We calculate the density of KSnI3 (cubic perovskite) with r2SCAN in GPAW at several values of the pressure until it equals 4.36 g/cm³ within 0.06 g/cm³. Runs are possible only at 0, 2, 4, 6 and 8 GPa.

At 0 GPa: 3.72 g/cm³. Pressure raises the density. With the value too low, the search moves to 2 GPa, which gives 4.11 g/cm³. The last two runs, joined by a straight line, point to about 3.3 GPa. At 4 GPa, the closest available, the result is 4.39 g/cm³. This lies within the tolerance. Done after three runs.